**Matching a chosen formation energy within crystals that contain aluminium**

Aim: find among 11 crystals that contain aluminium one whose formation energy is −0.35 eV/atom, within 0.02 eV/atom. Candidates are run one by one with PBE+D3 in SIESTA. From earlier work, the volume per atom of each candidate is as follows.

| candidate | volume per atom (Å³) |
|---|---|
| Al2AsP (Pmn2_1) | 22.135 |
| AlGa5P6 (Cm) | 20.857 |
| Al3InSb4 (P-43m) | 31.332 |
| AlGa4SbAs4 (I-4m2) | 24.746 |
| AlGaSbP (P3m1) | 25.035 |
| AlGa2InP4 (P3m1) | 22.130 |
| AlGaIn2P4 (Cm) | 23.439 |
| AlGa4As4N (I-4m2) | 20.847 |
| AlGa3Sb4 (P-43m) | 29.778 |
| AlGa4As4P (I-4m2) | 22.991 |
| AlGaInN3 (Cm) | 12.602 |

For crystals that contain aluminium, earlier data show a higher formation energy mostly accompanying a larger volume per atom. That trend informs which candidate comes next.

We begin with AlGa3Sb4. Its formation energy is calculated as −0.17 eV/atom.

Since that is too high, AlGa4SbAs4 is run next for its smaller volume per atom (24.746 Å³). It gives −0.34 eV/atom.

This is the crystal we were looking for, so the search stops here.